Which of 16 crystals that contain vanadium has a formation energy of −1.2129 eV/atom, within 0.0300 eV/atom? To find out, I calculated the formation energy for one candidate at a time. I used PBE+D3(BJ) in VASP.

The table below lists the mean nearest-neighbour distance of each candidate. These values come from earlier calculations.

```json
[
  {"candidate": "LiVBrN", "structure": "P-6m2", "mean nearest-neighbour distance (Å)": 2.194},
  {"candidate": "V2Re2SeS7", "structure": "Pm", "mean nearest-neighbour distance (Å)": 2.370},
  {"candidate": "VS2", "structure": "P6_3/mmc", "mean nearest-neighbour distance (Å)": 2.338},
  {"candidate": "VInSe2S2", "structure": "P-6m2", "mean nearest-neighbour distance (Å)": 2.563},
  {"candidate": "NbVS4", "structure": "Pm", "mean nearest-neighbour distance (Å)": 2.382},
  {"candidate": "VSbSe4", "structure": "P6_3/mmc", "mean nearest-neighbour distance (Å)": 2.655},
  {"candidate": "VSn2Se4S2", "structure": "Cm", "mean nearest-neighbour distance (Å)": 2.549},
  {"candidate": "VSbO4", "structure": "P-6m2", "mean nearest-neighbour distance (Å)": 2.074},
  {"candidate": "TaVS4", "structure": "P-6m2", "mean nearest-neighbour distance (Å)": 2.410},
  {"candidate": "VSbS4", "structure": "P3m1", "mean nearest-neighbour distance (Å)": 2.495},
  {"candidate": "VReTeSe3", "structure": "P3m1", "mean nearest-neighbour distance (Å)": 2.528},
  {"candidate": "V2Pt2TeS7", "structure": "P3m1", "mean nearest-neighbour distance (Å)": 2.419},
  {"candidate": "V2WMoS8", "structure": "Pmm2", "mean nearest-neighbour distance (Å)": 2.353},
  {"candidate": "VAlS4", "structure": "P2/m", "mean nearest-neighbour distance (Å)": 2.342},
  {"candidate": "VMo3Se4S4", "structure": "P3m1", "mean nearest-neighbour distance (Å)": 2.429},
  {"candidate": "VMoSe2S2", "structure": "P-6m2", "mean nearest-neighbour distance (Å)": 2.436}
]
```

We use a trend to guide the search. For crystals that contain vanadium, earlier results link a larger mean nearest-neighbour distance to a higher formation energy in most cases.

1. For the first run, I chose VInSe2S2. Its calculated formation energy is −0.4046 eV/atom.
2. The last result is above the target. So I looked for a smaller mean nearest-neighbour distance. LiVBrN has a mean nearest-neighbour distance of 2.194 Å and gives −0.6669 eV/atom.
3. Since the value is too high, the search moves to a smaller mean nearest-neighbour distance. The next candidate is VSbO4, with 2.074 Å. It gives −1.1925 eV/atom.

This crystal meets the target. No further candidates need to be checked.